We look for the strain along [100] under uniaxial stress that brings the minimum direct gap of Ge3SnO8 (C2/m) to 3.115 eV within 0.006 eV, calculating with HSE06@PBE in GPAW 26.7.0. All calculations start from structures that were relaxed earlier with r2SCAN. Calculations are available only at the following settings: -2, -1, 0, +1 and +2 %.

We begin at 0 %, which yields 3.141 eV. The value is too high so far. To learn how it responds, the next run is at +1 %, giving 3.112 eV. The deviation from the target is now within the tolerance. The search therefore ends after two runs. Between the runs, an interpolation places the exact value of 3.115 eV near +0.90 %.